## Tuning the uniaxial stress of TaAl3 (I4/mmm) by strain along [001] under uniaxial stress

Calculations with LDA, run in VASP, were set up to find the strain along [001] under uniaxial stress at which the uniaxial stress of TaAl3 (I4/mmm) reached -5.7 GPa, give or take 0.6 GPa. Only a fixed set of settings was available for the simulations: -2, -1, +1 and +2 %.

Starting at +1 %, the calculation returned 2.7 GPa. With the current value too high, the search drew on a basic fact: more stretching needs more tensile stress. Following it, the next run was made at -1 % and gave -2.8 GPa.

The last two runs, joined by a straight line, pointed to roughly -2.1 %. At -2 %, the closest setting on offer, the result was -5.8 GPa. That was close enough to -5.7 GPa, and the search ended after three runs.